**Search over strain along [100] under uniaxial stress for the uniaxial stress of AlIn3Sb2P2 (Amm2)**

This section finds, by PET-OMAD-S calculations in UPET, the strain along [100] under uniaxial stress at which the uniaxial stress of AlIn3Sb2P2 (Amm2) comes within 0.100 GPa of 0.621 GPa. Calculations are available only at -2, -1, +1 and +2 %.

At -2 %, the calculation yields -1.363 GPa. The result is too low. The next setting, -1 %, was taken on the side indicated by the fact that more stretching needs more tensile stress. It gave -0.704 GPa. The straight line through the previous two results meets the target at roughly +1.0 %, so the next run is at +1 %, the closest setting available. It gives 0.679 GPa. This satisfies the tolerance for the target value 0.621 GPa, and the search ends after three runs.

The following table lists all runs, ordered by time of execution.

| strain (%) | uniaxial stress (GPa) |
|---|---|
| -2 | -1.363 |
| -1 | -0.704 |
| 1 | 0.679 |